The target is a volume per atom of 30.98 Å³ for Cd2PI (R3m), within 0.04 Å³. To find the biaxial strain in the (0001) plane that gives it, runs with PBE+D3(BJ) in VASP were made. For this search, the permitted settings are -1.5, -1, -0.5 and 0 % and no others.

A first run at −1 % results in 30.68 Å³. It is known that stretching a crystal usually gives it more volume. As the current value is too low, the next setting is 0 %, and it gives 31.12 Å³. Drawing a straight line through the last two results puts the target near −0.32 %, so the next run is at −0.5 %. It gives 30.90 Å³. Here no available setting meets the tolerance. The target of 30.98 Å³ falls between the results for the adjacent settings −0.5 % and 0 %. The closest result is 30.90 Å³, from −0.5 %. On a straight line between the two, the target would lie at about −0.32 %.